I tried to determine the biaxial strain in the (001) plane at which V4Zn5 (I4/mmm) reaches a volume per atom of 12.72 Å³, allowing a deviation of 0.01 Å³. All runs were done with LDA in SIESTA. Only -1.6, -0.8, 0, +0.8 and +1.6 % could be used as settings in my runs.

At 0 %, where I began, the value came out as 12.77 Å³. The value so far was too high. Since stretching a crystal usually gives it more volume, I moved to -1.6 %, which gave 12.66 Å³. The straight line through the two most recent points meets the target at about -0.73 %, so I chose -0.8 % as the nearest possible setting. This gave 12.72 Å³. The result is within the tolerance, which ended the search after three runs.

The table below lists all of my runs in the order I made them.

```
strain (%)  volume per atom (Å³)
0                          12.77
-1.6                       12.66
-0.8                       12.72
```